**Si (diamond) with the share of Si replaced by Sn varied to match a required Debye temperature**

We wanted to find the share of Si replaced by Sn at which the Debye temperature of Si (diamond) came to 275.8 K, within 20.0 K, and answered this with PET-MAD-S 1.6 calculations in UPET. Calculations were limited to the settings 0, 37.5, 50, 75 and 100 %.

The search started with a run at 100 %, which gave 187.4 K. With the first run at the end of the available range and its result too low, every remaining candidate lay on one side. We took 50 % next and obtained 273.8 K. The value was within the tolerance of the target, which ended the search.